This section determines the biaxial strain in the (0001) plane required for HfTaFe4 (P6_3mc) to reach a volume per atom of 13.759 Å³ within 0.030 Å³. All runs were performed in UPET at the PET-OMat-S level. Of all conceivable settings, runs are possible only at -1.5, -0.75, 0, +0.75 and +1.5 %.

At 0 %, the first calculation yielded 13.481 Å³. Because stretching a crystal usually gives it more volume, a result that is too low indicates on which side the next setting lies. +0.75 % was therefore run, giving 13.623 Å³.

A linear estimate from the last two results places the target near +1.47 %. The closest available setting is +1.5 %, which gave 13.758 Å³. The required value of 13.759 Å³ is reproduced within the tolerance. No further settings were tried.